**Screening crystals of space group P-6m2 that contain rhodium by density**

We set out to find which of 8 crystals of space group P-6m2 that contain rhodium has a density of 10.2 g/cm³, within 0.1 g/cm³, calculating the density with PBEsol in GPAW for one candidate at a time. The following table lists the candidates together with their mean atomic mass, known in advance.

| candidate | mean atomic mass (u) |
|---|---|
| Al2Co3Rh3 | 67.44 |
| RhRu5 | 101.38 |
| AlRh3 | 83.93 |
| Cu7Rh | 68.47 |
| Rh3Ru7 | 101.62 |
| TaRh6Mo | 111.80 |
| Cu6RhIr | 84.55 |
| Co3Rh | 69.93 |

Among crystals of space group P-6m2 that contain rhodium, a higher mean atomic mass has generally gone together with a higher density in earlier results, so the search was steered accordingly. A first calculation, for Rh3Ru7, yielded a density of 12.6 g/cm³. Since the value lay above the target, the next candidate was AlRh3, which has a lower mean atomic mass of 83.93 u, and its calculation returned 10.2 g/cm³. This brought the search to an end after two runs: AlRh3 gives 10.2 g/cm³, as close to 10.2 g/cm³ as required.